For MoS2 (R3m), find the number of layers at which the band gap comes to 1.90 eV within 0.05 eV. Each run is a calculation with LDA in CP2K. Runs can be done only at 1, 2, 3 and 4 layers.

At 3 layers, the first run gives 0.90 eV. One run cannot tell which way raises the value, so the next is at 2 layers. It gives 1.12 eV. Right direction, too short a step: 1 layer is tried next and gives 1.88 eV. Here the result meets the target of 1.90 eV within the tolerance, and the search is finished.